Finding the thickness of a film with (11-20) faces that gives NbN (WC type) a chosen mean nearest-neighbour distance

For NbN (WC type), the task is to find the thickness of a film with (11-20) faces at which the mean nearest-neighbour distance equals 2.1503 Å to within 0.0020 Å. The runs below are PET-OMat-S calculations done in UPET. The set of allowed settings is limited to 4.4, 5.9, 7.4 and 8.9 Å.

A first calculation at 5.9 Å yields 2.1127 Å.

The result lies too low. One point alone does not show the trend, so we add a run at 8.9 Å, which yields 2.1574 Å.

Since the results at 5.9 Å and 8.9 Å lie on either side of the target, we try 7.4 Å, which lies between them. This gives 2.1495 Å.

After three runs, we have our answer: at 7.4 Å, the value is 2.1495 Å.

The runs discussed above are gathered in the following table, listed in the order they were carried out.

```json
[
  {"thickness (Å)": 5.9, "mean nearest-neighbour distance (Å)": 2.1127},
  {"thickness (Å)": 8.9, "mean nearest-neighbour distance (Å)": 2.1574},
  {"thickness (Å)": 7.4, "mean nearest-neighbour distance (Å)": 2.1495}
]
```